At which strain along [010] under uniaxial stress does the transverse strain of Cu2AgSn (Pm) reach −0.7 %, within 0.1 %? Calculations with LDA in GPAW are used to answer this question. Calculations are available only at the following settings: -1.6, -0.8, +0.8 and +1.6 %.

An initial run is made at +0.8 %, and it gives −0.4 %. It is well established that a crystal that is stretched in one direction usually shrinks across it. As the current result was too high, the setting +1.6 % was the sensible next choice, and it returned −0.7 %. That is close enough to the target of −0.7 %, so the search stops after two runs.